# Crystals that contain germanium: looking for a chosen shear modulus

The aim is a crystal with a shear modulus of 9.41 GPa, within 2.00 GPa, chosen from 10 crystals that contain germanium. Candidates are calculated one by one with PET-MAD-S 1.6 in UPET 0.3.1. I start from the volume per atom of the candidates, which is known from earlier calculations:

```
candidate     structure  volume per atom (Å³)
Ge7Pb3               Cm                28.053
Ti3NbSi2Ge2          Pm                15.716
TlGeI3             Cmcm                37.280
TaNbW6Si6Ge2       Fmm2                15.022
Si4GeSn3             Pm                25.803
HfTi2VSi4Ge4       C222                14.970
Si2Ge3Pb5            Cm                31.281
HfTiSi2Ge2           C2                15.922
La2Au2GeSn         P3m1                25.387
Si2Ge              Imma                20.970
```

For crystals that contain germanium, I know from earlier results that the shear modulus mostly falls as the volume per atom rises. Where I need a lower shear modulus, I pick a candidate whose volume per atom is larger.

For HfTiSi2Ge2, the first candidate, I find 83.28 GPa. The result is too high. The next candidate should have a larger volume per atom, so I take TlGeI3, with 37.280 Å³, and obtain 9.62 GPa. The result lies within the tolerance of the target, which makes this the crystal I wanted.